Calculations with PBE, performed in GPAW 26.7.0, are used to determine the pressure at which SiO2 (P6_222) attains a minimum direct gap of 5.64 eV, within 0.01 eV. Calculations can be carried out only at the following settings: 0, 2.5, 5 and 10 GPa.

The first run, at 10 GPa, gives 5.84 eV. At the limit of the range the value obtained was higher than required. The search therefore moves inward to 2.5 GPa, for which the calculation gives 5.72 eV. Drawing a straight line through the two latest results gives about -2.5 GPa for the target. The run is made at 0 GPa, the nearest available setting, and yields 5.64 eV. This result lies within the tolerance, and the search ended.

A complete list of the runs, in the order in which they were made, is given in the table below.

```json
[
  {"pressure (GPa)": 10, "minimum direct gap (eV)": 5.84},
  {"pressure (GPa)": 2.5, "minimum direct gap (eV)": 5.72},
  {"pressure (GPa)": 0, "minimum direct gap (eV)": 5.64}
]
```